Worked exercise: finding the pressure that gives Ta (bcc) a chosen volume per atom

Exercise: find the pressure for which the volume per atom of Ta (bcc) equals 17.84 Å³ to within 0.05 Å³. We use r2SCAN, as implemented in GPAW. The calculations are limited to the settings 0, 4, 8 and 12 GPa.

We begin at 0 GPa. The result is 18.16 Å³. The value so far is too high. We know that pressure lowers the volume per atom. This tells us which side to search. The next setting is 4 GPa, and it gives 17.81 Å³. This is within the tolerance. The search ends here.